The aim is to find, among 10 crystals that contain copper, one with a minimum direct gap of 1.305 eV within 0.100 eV. Candidates are calculated one at a time with HSE06 in VASP. The structures used were those relaxed previously with PBEsol, a separate method. For all candidates the mean atomic mass is known in advance, as listed here.

| candidate | structure | mean atomic mass (u) |
|---|---|---|
| InCuW2O8 | C2/c | 56.2 |
| CsCuCl3 | C222_1 | 60.6 |
| Cu2ZnSnS4 | I-4 | 54.9 |
| Cu2SnS3 | Cc | 57.0 |
| Ga2Cu2Te3S | C2 | 85.2 |
| CuSbS2 | P3m1 | 62.4 |
| CuAuRe2O8 | I-4 | 63.4 |
| GaCuO2 | R-3m | 41.3 |
| AlGaCu2O4 | P2/m | 36.0 |
| LiCuCl2 | P4/mmm | 35.3 |

Previous calculations on crystals that contain copper show a tendency for the minimum direct gap to be smaller when the mean atomic mass is higher, and this informs the selection. The calculation for CuSbS2, the first candidate, gives a minimum direct gap of 0.932 eV. Since the result is too low, Cu2SnS3 is chosen next for its lower mean atomic mass of 57.0 u. The result is 0.584 eV. With Cu2SnS3, the value moved the wrong way, despite the guide. The mean atomic mass does not account for everything, and further candidates are calculated. As the value is below the target, GaCuO2 is tried next, having a lower mean atomic mass (41.3 u). It yields 3.811 eV. Drawing a straight line through the two latest results gives a mean atomic mass of about 53.5 u. Cu2ZnSnS4, with 54.9 u, is closest among those left and yields 1.317 eV. This crystal fulfils the requirement. No further candidates are examined.